### Crystals of space group Pmc2_1: a search by minimum direct gap

We look for a crystal with a minimum direct gap of 0.636 eV, allowing 0.030 eV. There are 11 candidates, all crystals of space group Pmc2_1. The calculations use PBE+D3(BJ) in VASP, one candidate at a time. The formation energy of every candidate is known from earlier calculations. Here they are.

| candidate | formation energy (eV/atom) |
|---|---|
| BiSbSe2I2 | -0.53 |
| Sb4Se3S3 | -0.32 |
| Sn2SeS3 | -0.48 |
| W2TeSe3 | -0.42 |
| BiSbS2I2 | -0.59 |
| W2SeS3 | -0.85 |
| Mo2TeSe3 | -0.56 |
| Sb2PI2Cl | -0.39 |
| BiSbTe3 | -0.13 |
| WMoTeSe3 | -0.49 |
| Sb2SeSI2 | -0.51 |

For crystals of space group Pmc2_1, those with a higher formation energy mostly have a smaller minimum direct gap. This guides the choice.

Start with W2TeSe3. The result is 0.976 eV.

This is too high, so we need a higher formation energy. Sb4Se3S3 has -0.32 eV/atom. Its result is 0.943 eV.

The result is above the target. We pick a crystal with a higher formation energy. This is BiSbTe3, at -0.13 eV/atom. It gives 0.360 eV.

Answer: none. After three runs, the wanted formation energy should fall between -0.32 eV/atom and -0.13 eV/atom. None of the remaining candidates has a formation energy in that interval. The nearest result was BiSbTe3's, at 0.360 eV.